Search over biaxial strain in the (001) plane for a target minimum direct gap of HfTi3O8 (C222)

Calculations with PBEsol in VASP were used to find at which biaxial strain in the (001) plane the minimum direct gap of HfTi3O8 (C222) came to 2.230 eV, within 0.007 eV. Runs were possible only at -3, -2, -1 and 0 %.

The search began at 0 %, which gave 2.265 eV. Because the first run had already used an extreme setting and its value was too high, the search could only move in one direction. The next run used -2 %, which gave 2.179 eV.

A straight line through the last two runs reached the target at about -0.8 %. The nearest available setting was -1 %, which gave 2.227 eV. The result matched the target of 2.230 eV within the tolerance, and no further runs were made.

All runs described above are listed below in the order in which they were carried out.

| strain (%) | minimum direct gap (eV) |
|---|---|
| 0 | 2.265 |
| -2 | 2.179 |
| -1 | 2.227 |